This search covers 9 crystals of space group P3m1. It seeks a mean nearest-neighbour distance of 2.3741 Å (tolerance 0.0200 Å) and calculates it with MACE-MPA-0 in MACE 0.3.16 for one candidate at a time. The table gives the known mean atomic mass for every candidate.

\begin{tabular}{lr}
\hline
candidate & mean atomic mass (u) \\
\hline
LaYSc2O6 & 41.4 \\
TiGa2Ag & 73.8 \\
KNa2Nb3O9 & 33.9 \\
Ta3Nb4VC4 & 84.5 \\
ZnBe3Se2S2 & 39.3 \\
Mg5HgSe2S4 & 50.7 \\
AlGa3P4 & 45.0 \\
Al3GaSb4 & 79.7 \\
Zn6TeSe4S & 72.3 \\
\hline
\end{tabular}

Earlier results for crystals of space group P3m1 show that those with a higher mean atomic mass mostly have a larger mean nearest-neighbour distance. This guides the choice here.

For TiGa2Ag, the first candidate, the result is 2.8079 Å. Too high, so next is LaYSc2O6, with its lower mean atomic mass (41.4 u). It comes out at 2.2289 Å. A linear estimate gives a mean atomic mass of about 49.5 u. The closest remaining candidate is Mg5HgSe2S4, at 50.7 u, with 2.5047 Å. The last two results, on a straight line, call for a mean atomic mass near 46.3 u. AlGa3P4 comes closest with 45.0 u and gives 2.3852 Å. Target met: AlGa3P4 gives 2.3852 Å, after four runs.